# Finding the pressure that gives TaNbSe5 (Amm2) a chosen lattice parameter b

The task is to find the pressure at which TaNbSe5 (Amm2) has a lattice parameter b of 5.097 Å, within 0.002 Å, using PBEsol in VASP. The choice is limited to 0, 0.5, 1 and 1.5 GPa, since runs are possible only there.

The first run, at 0 GPa, gives 5.103 Å.

So far the result is too high, and pressure usually shortens the lattice parameters. The search therefore continues with 0.5 GPa, giving 5.096 Å. The search therefore ends, since the result is within the tolerance.